### Finding the strain along [100] under uniaxial stress that gives Ba2HfGeO6 (P4/mmm) a target volume per atom

The task is to find the strain along [100] under uniaxial stress that puts the volume per atom of Ba2HfGeO6 (P4/mmm) at 13.277 Å³, with a tolerance of 0.010 Å³. We calculate with PBEsol, using VASP. The available settings are -2, -1, 0, +1 and +2 %. There are no runs at any other setting.

First run, at 0 %: 13.132 Å³. The value so far is too low. Since stretching a crystal usually gives it more volume, the next setting to try is +1 %, on the side that this points to. It gives 13.204 Å³. A linear estimate from the last two runs gives about +2.0 %. The closest available setting is +2 %, and it gives 13.278 Å³. That meets the target of 13.277 Å³ within the tolerance, which ends the search.